To find the biaxial strain in the (0001) plane at which W3MoS8 (P-6m2) had a maximum zone-centre phonon frequency without LO shift of 470 cm⁻¹, within 1 cm⁻¹, a series of PBE+D3(BJ) calculations was run in the unnamed code. Runs could be performed only at -2.25, -1.5, -0.75 and 0 %.

Starting at 0 %, the first result was 467 cm⁻¹. At the outermost setting the value was too low. This left the settings on one side only, and of these -1.5 % was taken next. It gave 473 cm⁻¹. A straight line through the last two runs reached the target at about -0.75 %. The nearest available setting was -0.75 %, which gave 470 cm⁻¹. This met the target within the tolerance, which concluded the search.

Each run described above appears in the table below, ordered by when it was made.

<table>
<tr><th>strain (%)</th><th>max. phonon at Γ, no LO shift (cm⁻¹)</th></tr>
<tr><td>0</td><td>467</td></tr>
<tr><td>-1.5</td><td>473</td></tr>
<tr><td>-0.75</td><td>470</td></tr>
</table>